For CoNiBi2O6 (P4mm), the volume per atom is to be brought to 11.54 Å³ within 0.01 Å³ by choosing the strain along [001] under uniaxial stress. Runs use rev-vdW-DF2 in VASP. Calculations are limited to -2, -1, 0, +1 and +2 %.

Starting at 0 %, the value comes out at 11.61 Å³.

The value so far is too high. Since stretching a crystal usually gives it more volume, the next setting is -1 %, on the side this points to. It gives 11.54 Å³.

That meets the target of 11.54 Å³ within the tolerance, so no further runs are needed.